Which of 10 sulfur-doped crystals has a change in volume per atom of 3.207 %, within 0.200 %? We calculate the change in volume per atom for one candidate at a time, with HSE06 in the unnamed code.

The distance to the site's neighbours of each candidate is known from earlier calculations:

```
candidate   crystal structure                     defect  mean distance to neighbours (Å)
BaWO4                  I4_1/a  S-doped, cell of 24 atoms                             2.19
MgTe                      R3m  S-doped, cell of 24 atoms                             2.52
LuVO4                I4_1/amd  S-doped, cell of 36 atoms                             2.05
CdSe                rock salt  S-doped, cell of 54 atoms                             2.78
Al4CdP4Se                 R3m  S-doped, cell of 40 atoms                             2.48
Y4HfN5                   I4/m  S-doped, cell of 30 atoms                             2.59
Sc2Ge2O7                 C2/m  S-doped, cell of 33 atoms                             2.11
InCuO2                   R-3m  S-doped, cell of 28 atoms                             2.03
Bi2SeO2                I4/mmm  S-doped, cell of 25 atoms                             3.52
Ba3TiTa2O9              P-3m1  S-doped, cell of 45 atoms                             2.33
```

Earlier results show that for sulfur-doped crystals the distance to the site's neighbours and the change in volume per atom mostly move in opposite directions: a larger distance to the site's neighbours, a smaller change in volume per atom. The choice follows this rule.

We start with S-doped Sc2Ge2O7. Its change in volume per atom comes out as 2.056 %.

Below target. The next candidate, S-doped InCuO2, has a smaller distance to the site's neighbours of 2.03 Å and gives 3.801 %.

The result is above the target, so the next candidate has a larger distance to the site's neighbours. S-doped LuVO4, at 2.05 Å, gives 3.104 %.

With the target, 3.207 %, met, this is the crystal sought. The search ends after three runs.